### A crystal with a chosen net spin moment per atom among crystals of space group P3m1

This entry follows a search among 12 crystals of space group P3m1 for a net spin moment per atom of 1.87 μB, to within 0.06 μB. Each candidate was calculated in turn with PBE in FLEUR MaX-R8.1. The table lists the density of states near the Fermi level of the candidates, as obtained in earlier calculations.

```
candidate    DOS within 0.2 eV of the Fermi level (states/eV per atom)
FeNiPt                                                             0.9
NiCu2Pt                                                            1.0
CoNiRu                                                             1.4
Mn2Cd2Te3Se                                                        0.3
Fe2Co7Ni                                                           1.0
MnCoPd                                                             1.3
LaLu2TiO6                                                          0.2
Fe2Co7Pt                                                           1.0
InCoAgPd                                                           0.9
CoNiCu2                                                            0.9
Fe2Co7Pd                                                           1.0
HfCrWC3                                                            0.3
```

Earlier results for crystals of space group P3m1 show that those with a higher density of states near the Fermi level mostly have a larger net spin moment per atom. This guides the choice of the next candidate.

A first calculation for Fe2Co7Pd yields a net spin moment per atom of 1.68 μB.

Below the target, so the search turns to a higher density of states near the Fermi level. For MnCoPd, with a density of states near the Fermi level of 1.3 states/eV per atom, the result is 1.88 μB.

That settles it. This crystal is the one looked for, after two runs in total.